**ZrSiC2 (R3m): adjusting biaxial strain in the (0001) plane to reach a set density**

To find the biaxial strain in the (0001) plane at which the density of ZrSiC2 (R3m) comes to 4.397 g/cm³ within 0.010 g/cm³, we ran PET-MAD-S 1.6 calculations in UPET. Calculations could be set up at 0, +1.2, +2.4 and +3.6 % and at no other settings.

The first run, at 0 %, gave 4.436 g/cm³.

Because stretching a crystal usually lowers its density and the last result was too high, the next setting followed directly: +1.2 %. Its run gave 4.366 g/cm³.

Results for 0 % and +1.2 %, two neighbouring settings, enclosed the target of 4.397 g/cm³. Both lay outside the tolerance, so the search stopped without a match. Of the two, +1.2 % was closer with 4.366 g/cm³, and a linear estimate put the target at about +0.7 %.